Which of these 15 crystals of space group Cm has a minimum direct gap of 2.21 eV, within 0.20 eV? We calculate the minimum direct gap for one candidate at a time, using PBE in VASP.

Each candidate's formation energy is known from earlier calculations, as shown in this table:

```
candidate,formation energy (eV/atom)
Mg3HgSe2S2,-1.0404
Sc2Ga3InN6,-0.5372
HfGeSn2N4,-0.3221
Ge3SnTe3Se,-0.1584
Mg2ScGa3O8,-2.3520
Sc2HfSiO7,-3.3045
YAl3N4,-1.2465
HfCdO3,-2.4371
Lu2HfSiO7,-3.3289
Ge2Bi2Te3S2,-0.1218
Cd3HgS4,-0.5047
MgZn2CdTe4,-0.5549
AlB4SbAs4,0.0807
Ti2Si2SN4O,-1.3672
MgZnCd2Te4,-0.5514
```

We can use a trend seen in earlier results for crystals of space group Cm. Those with a higher formation energy mostly have a smaller minimum direct gap, which tells us where to look.

Our first candidate, MgZnCd2Te4, gives 1.00 eV. That is too low, so next we try a crystal with a lower formation energy: Ti2Si2SN4O, whose formation energy is -1.3672 eV/atom. It gives 2.11 eV. This is the one we were after, with the target of 2.21 eV met, and the search ends after two runs.